Calculations with SCAN in VASP 6.6.1 are used to find the pressure at which the band gap of In4SiO8 (C2/m) comes to 1.793 eV, within 0.007 eV. All calculations were performed on structures previously relaxed with r2SCAN. Calculations can be carried out only at the following settings: 0, 1.5, 3 and 4.5 GPa.

A first run was made at 0 GPa, giving 1.659 eV. As the value from the first run, made at the edge of the available settings, was too low, only settings on one side are left to be considered. The run with 3 GPa gives 1.762 eV. A straight line through the last two runs reaches the target at about 3.9 GPa. The nearest available setting, 4.5 GPa, was run next and gave 1.797 eV. This agrees with the target of 1.793 eV within the tolerance. The search is therefore completed, after three runs.